Which of 9 crystals of space group Amm2 has a formation energy of -1.5511 eV/atom, within 0.1000 eV/atom? Candidates are calculated one at a time with rSCAN in VASP.

The following volumes per atom come from earlier calculations on the candidates.

```
candidate   volume per atom (Å³)
NaLaTi2S6                  21.67
BaTiO3                     13.08
Al4As3P                    22.22
In4As3P                    27.75
BaCaHf2O6                  13.98
Mg2Zn2SeS3                 21.80
Ga4As3P                    22.11
BaSrHf2O6                  14.08
AlIn3O4                    16.74
```

For crystals of space group Amm2, the formation energy is mostly higher where the volume per atom is larger, according to earlier results. The next candidate is chosen on this basis.

The first candidate is In4As3P, with a formation energy of -0.3757 eV/atom. This is too high, so the next candidate has a smaller volume per atom: Al4As3P, with 22.22 Å³. It gives -0.6682 eV/atom. Next, with a smaller volume per atom: AlIn3O4 (16.74 Å³), giving -1.8571 eV/atom. Next, with a larger volume per atom: NaLaTi2S6 (21.67 Å³), giving -1.6084 eV/atom. This crystal is the match, found after four runs.